Calculations with SCAN in VASP are used to identify which of 12 crystals that contain aluminium has a volume per atom of 11.82 Å³, to within 0.70 Å³. They are done one candidate at a time.

The candidates and their known mean atomic mass are as follows.

```
candidate     structure  mean atomic mass (u)
ZrHfAl4           F-43m                  62.9
Al3Ga2InN6           Cm                  34.9
AlInAs2            P3m1                  72.9
AlBN2              P3m1                  16.5
GaAlSb2           P-4m2                  85.1
Ga3AlAs4          P-43m                  67.0
SrTiAl2O6         I-42m                  28.5
Al3Sb2As          I-4m2                  66.6
Al4As3P           P-43m                  45.5
Al2GaAsP2         I-4m2                  43.4
LaAl2       cubic Laves                  64.3
AlInS3               Cm                  47.6
```

For crystals that contain aluminium, earlier results indicate that a higher mean atomic mass mostly goes with a larger volume per atom, and the choice of candidates is guided by this. The calculation for Ga3AlAs4, the first candidate, yields 22.78 Å³. The value is above the target, which points to a lower mean atomic mass. Accordingly, Al3Ga2InN6 (mean atomic mass 34.9 u) is calculated and gives 11.49 Å³. With this value the target of 11.82 Å³ is met within the tolerance, and this crystal is taken as the one sought.